# Al2GaInO6 (R3): volume per atom against pressure

Search for the pressure that brings the volume per atom of Al2GaInO6 (R3) to 10.058 Å³, within 0.020 Å³, using BLYP+D3 calculations in SIESTA 5.4.2. Calculations are limited to the settings 0, 2, 4 and 6 GPa.

The first calculation, at 0 GPa, comes out at 10.262 Å³. 2 GPa next, because the value is too high and pressure lowers the volume per atom. Result: 10.154 Å³. A straight line through the last two runs reaches the target at about 3.8 GPa. Nearest available setting is 4 GPa, which gives 10.052 Å³. This is close enough to 10.058 Å³, so the search ends here, after three runs.

All runs described above are listed below in the order in which they were made.

```
pressure (GPa)  volume per atom (Å³)
0                             10.262
2                             10.154
4                             10.052
```